We searched 11 crystals that contain aluminium for a longitudinal speed of sound of 3.9 km/s within 0.2 km/s, calculating one candidate at a time with PET-OMat-S in UPET.

The known mean atomic mass of each candidate:

| candidate | mean atomic mass (u) |
|---|---|
| Al8Si5B (R-3m) | 26.22 |
| AlInB2N4 (P-4m2) | 27.43 |
| AlGaIn2Sb4 (Pm) | 101.67 |
| Mn3Al (Fm-3m) | 47.95 |
| Al2Ga3InN6 (C2/m) | 38.50 |
| NbAl6W (Cmmm) | 54.83 |
| AlGaAg2Te4 (Pc) | 102.86 |
| TiTaAl3Co3 (P-4m2) | 60.82 |
| AlGa2InSb4 (P-4m2) | 96.04 |
| TaAlRu2 (Heusler) | 102.52 |
| AlN (wurtzite) | 20.49 |

Earlier results show that, for crystals that contain aluminium, the longitudinal speed of sound is mostly lower when the mean atomic mass is higher. This guides which candidate comes next.

The first candidate is Al2Ga3InN6, with a longitudinal speed of sound of 7.3 km/s. Since the value is too high, we pick AlGa2InSb4 with its higher mean atomic mass (96.04 u) and obtain 3.8 km/s. That is within tolerance. This crystal is the one looked for, and the search ends.